Target: a product of resistivity and mean free path of 12.205 ×10⁻¹⁶ Ω m² for Ca (fcc), within 0.200 ×10⁻¹⁶ Ω m², reached by adjusting the biaxial strain in the (001) plane. Method: LDA, in Elk. All calculations start from structures that were relaxed earlier with PBEsol. Within this protocol, a run can be made at each of -4.5, -3, -1.5 and 0 %, and at no setting outside this list.

The first run, at 0 %, gives 11.702 ×10⁻¹⁶ Ω m². At the outer end of the range, the first run fell short of the target. This leaves one direction open, and the protocol continues with -3 %. The value obtained there is 13.250 ×10⁻¹⁶ Ω m². A straight line through the last two runs reaches the target at about -1.0 %. The nearest available setting is -1.5 %, which gives 12.344 ×10⁻¹⁶ Ω m². This value satisfies the tolerance, so the protocol stops at this point.